The strain along [010] under uniaxial stress at which TiSiGe (Fdd2) reaches a chosen mean nearest-neighbour distance

Using MACE-MPA-0 in MACE, I searched for the strain along [010] under uniaxial stress at which the mean nearest-neighbour distance of TiSiGe (Fdd2) equals 2.6188 Å, within a tolerance of 0.0010 Å. The calculations can only be carried out at 0, +0.5, +1 and +1.5 %, so the answer is limited to these settings.

The starting point was +1.5 %, where the result was 2.6273 Å. With the result too high, I relied on the fact that stretching a crystal usually moves its atoms apart. That points towards +0.5 %, which gave 2.6113 Å. On a straight line through the two latest runs, the target falls at about +0.97 %. The run at +1 %, the closest available, gave 2.6193 Å. As this is within the tolerance, no further runs were needed. The search took three runs in total.